Which of 10 crystals that contain sulfur has a density of 6.127 g/cm³, within 0.090 g/cm³, is determined with PBE+D3(BJ) in Quantum ESPRESSO 7.5, the density being calculated for one candidate at a time.

Each candidate is listed below with its mean atomic mass, known in advance.

| candidate | mean atomic mass (u) |
|---|---|
| BiSbS2I2 (Pmc2_1) | 108.11 |
| CuHgS2 (P-6m2) | 82.06 |
| Zn3Cu3S5O (P3m1) | 46.92 |
| SiS2 (P6_3/mmc) | 30.74 |
| Cd6SeS5 (P3m1) | 76.14 |
| CdS (zinc blende) | 72.23 |
| In4Se3S (P3m1) | 91.03 |
| Sn4SeS7 (P3m1) | 64.85 |
| Ge4SeS7 (P3m1) | 49.49 |
| AuSO3 (P2_1/m) | 55.41 |

The choice is guided by earlier results for crystals that contain sulfur, in which those with a higher mean atomic mass mostly have a higher density.

As the first candidate, In4Se3S is calculated, and its density comes out as 5.323 g/cm³. Too low a value is obtained, so the search moves to a higher mean atomic mass. For BiSbS2I2, with 108.11 u, the result is 6.138 g/cm³. The target value of 6.127 g/cm³ is reached with this crystal, after two runs in total.